### A target density of states near the Fermi level among films that contain magnesium

Goal: a density of states near the Fermi level of 0.66 states/eV per atom, within 0.02 states/eV per atom, among 11 films that contain magnesium. Method: PBE in the unnamed plane-wave code, applied to one candidate after another. Previous calculations already give one property for each candidate. That property is the mean nearest-neighbour distance. The table shows it.

| candidate | crystal structure | film | mean nearest-neighbour distance (Å) |
|---|---|---|---|
| Li2Mg(100) | Cmcm | 7.3 Å | 2.82 |
| MgIn5(10-10) | P-62m | 10.1 Å | 3.23 |
| Mg2Sn2As3(11-20) | R3m | 6.1 Å | 2.67 |
| MgZnPd2(101) | – | 9 Å, Mg at the surface | 2.63 |
| Mg2PdPt(010) | C2/m | 7.5 Å | 2.67 |
| CaMgSb4(010) | – | 9 Å, Mg at the surface | 2.97 |
| Li2MgZnAg4(10-10) | R-3m | 3.9 Å | 2.66 |
| Mg2Cu3Au(001) | – | 13 Å, Mg at the surface | 2.60 |
| LaMg(110) | CsCl type | 16.8 Å | 3.39 |
| MgZnSe2(110) | P4/mmm | 8.2 Å | 2.65 |
| MgIn3(100) | I4/mmm | 9.2 Å | 3.23 |

The trend holds within films that contain magnesium. Earlier results link a larger mean nearest-neighbour distance to a higher density of states near the Fermi level in most cases. So the mean nearest-neighbour distance guides the choice.

We calculate Mg2PdPt(010) first. Its density of states near the Fermi level is 0.41 states/eV per atom.

Below the target, so we move to a larger mean nearest-neighbour distance. Li2Mg(100) (2.82 Å) yields 0.65 states/eV per atom.

That crystal meets the target of 0.66 states/eV per atom. The search ends after two runs.